Searching films that contain tellurium for a target electron affinity

Using PBE+D3(BJ) in CP2K, the electron affinity is calculated candidate by candidate until one of the 9 films that contain tellurium comes within 0.05 eV of 3.60 eV. All structures were first relaxed with PBE, and these relaxed structures were used here. Listed below is the band gap of the candidates, as found in earlier calculations.

```json
[
  {"candidate": "AuSbTe2(11-20)", "crystal structure": "R3m", "film": "4.1 Å", "band gap (eV)": 0.149},
  {"candidate": "Na2Ag2TeO(100)", "crystal structure": "Cmm2", "film": "16.3 Å", "band gap (eV)": 1.571},
  {"candidate": "CsLiTeO4(100)", "crystal structure": "I-4", "film": "9.1 Å", "band gap (eV)": 2.673},
  {"candidate": "HgZnTe2(11-20)", "crystal structure": "R3m", "film": "4.5 Å", "band gap (eV)": 1.654},
  {"candidate": "Cs2TeC2SN2(100)", "crystal structure": "–", "film": "8 Å, Te at the surface", "band gap (eV)": 3.575},
  {"candidate": "In2TeC(11-20)", "crystal structure": "R3m", "film": "4.0 Å", "band gap (eV)": 1.050},
  {"candidate": "Zn5TeSe2S2(100)", "crystal structure": "I-4m2", "film": "8.1 Å", "band gap (eV)": 1.487},
  {"candidate": "CdHg4TeSe4(010)", "crystal structure": "Imm2", "film": "4.5 Å", "band gap (eV)": 1.081},
  {"candidate": "ZnCdTeSe(11-20)", "crystal structure": "P3m1", "film": "4.4 Å", "band gap (eV)": 2.359}
]
```

Guided by earlier results for films that contain tellurium, the search assumes that a larger band gap mostly means a smaller electron affinity. First in line is CdHg4TeSe4(010), with an electron affinity of 4.23 eV. That is too high, so a crystal with a larger band gap comes next: HgZnTe2(11-20), with 1.654 eV. It gives 3.59 eV. The search ends here, since this crystal meets the target of 3.60 eV.